**Crystals of space group Amm2 screened for a given longitudinal speed of sound**

This search went through 11 crystals of space group Amm2 to find one with a longitudinal speed of sound of 6.59 km/s, within 0.10 km/s, with the longitudinal speed of sound obtained for each candidate in turn from PET-MAD-S 1.6 calculations in UPET 0.3.1.

Earlier calculations had given the volume per atom for every candidate. The values were as follows.

<table>
<tr><th>candidate</th><th>volume per atom (Å³)</th></tr>
<tr><td>Mg4H7F</td><td>10.2</td></tr>
<tr><td>Ge7Pb</td><td>25.3</td></tr>
<tr><td>Ga4As3P</td><td>22.2</td></tr>
<tr><td>Sc2Al3InN6</td><td>10.1</td></tr>
<tr><td>Al4As3P</td><td>22.3</td></tr>
<tr><td>Al2Ga2SbAs3</td><td>24.4</td></tr>
<tr><td>ThLaW2B8</td><td>11.3</td></tr>
<tr><td>Zn4AlGaAg2Se8</td><td>23.7</td></tr>
<tr><td>BaSrSi12</td><td>19.6</td></tr>
<tr><td>ScZr5VTe2</td><td>21.7</td></tr>
<tr><td>In4As3P</td><td>27.7</td></tr>
</table>

Previous results for crystals of space group Amm2 pointed to a lower longitudinal speed of sound in those with a larger volume per atom, and this served as the guide for the search. The search began with Al4As3P. Its longitudinal speed of sound was calculated as 6.11 km/s. Since the value was too low, the next candidate had a smaller volume per atom. This was BaSrSi12, with a volume per atom of 19.6 Å³, and it gave 6.28 km/s. The result was below the target, and we moved to a smaller volume per atom with ThLaW2B8 (11.3 Å³), which gave 6.56 km/s. This crystal met the requirement, and no further candidates were checked.